Which biaxial strain in its plane gives SrBi2O4 (single layer) a film height of 6.39 Å, within 0.01 Å, is the question here, and calculations with PBE in VASP settle it. Only the settings -0.75, 0, +0.75 and +1.5 % enter the calculations, so the answer must come from among them.

The search starts at 0 %, where the result is 6.48 Å.

The first value is too high, but the way down is not yet clear. A run at +1.5 % gives 6.39 Å.

With this result inside the tolerance, the search concludes.